The task is to determine the biaxial strain in the (100) plane that brings the in-plane stress of YSc2N3 (P4/mmm) to -3.2 GPa within 0.7 GPa. All runs use PBEsol in SIESTA. The accessible settings are limited to -1.5, -0.75, +0.75 and +1.5 %.

A first calculation at +1.5 % returns 6.2 GPa. The current value is too high. Since more stretching needs more tensile stress, the next run uses +0.75 %. It gives 3.2 GPa. By a linear estimate, the target lies at about -0.85 %. Running at the nearest available setting, -0.75 %, gives -3.4 GPa. This is within tolerance of the target, and the search ends.